### Biaxial strain in the (0001) plane as a control parameter for the volume per atom of Y2ScInN4 (R3m)

It is to be determined at which biaxial strain in the (0001) plane the volume per atom of Y2ScInN4 (R3m) reaches 13.273 Å³, within 0.040 Å³. This is answered by calculations with PBE in VASP. Calculations can be performed only at -3.6, -2.4, -1.2 and 0 %.

The search is started at −3.6 %, where 12.778 Å³ is found. The value obtained so far is too low. Since stretching a crystal usually gives it more volume, the next run is made with −1.2 %, which gives 13.256 Å³. The target is thereby met within the tolerance, so no further runs are made.